The aim is to find the pressure at which the band gap of AlBN2 (P-6m2) reaches 3.03 eV, within 0.03 eV. Calculations with G0W0@PBE in ABINIT answer this. Each crystal structure had first been relaxed using PBE+D3(BJ). The available runs cover the settings 0, 1.5, 3 and 4.5 GPa. No other setting can be run.

Starting at 0 GPa, the calculation returns 3.69 eV. The first run was made at an extreme setting. Its result was too high. This left only the settings on one side as candidates. The next choice was 3 GPa, which gave 3.21 eV.

Following a straight line through the two latest results, the target should lie near 4.1 GPa. The run is made at 4.5 GPa and yields 3.03 eV. This result lies within the tolerance, so the search ends here.